Ti3Ga (P6_3/mmc) and the biaxial strain in the (0001) plane needed for a target strain normal to the plane

We look for the biaxial strain in the (0001) plane that brings the strain normal to the plane of Ti3Ga (P6_3/mmc) to −0.885 %, within 0.090 %, using PBEsol calculations in the unnamed code. Each candidate setting must come from this list: -1.5, -0.75, +0.75 and +1.5 %.

At −1.5 %, the calculation returns 0.851 %. The current value is too high. It is known that a crystal that is stretched in a plane usually gets thinner across it, so the search shifts to +0.75 % and finds −0.433 %. A linear estimate places the target around +1.54 %. We take the nearest setting, +1.5 %, and obtain −0.926 %. That meets the target of −0.885 % within the tolerance, so no further runs are needed.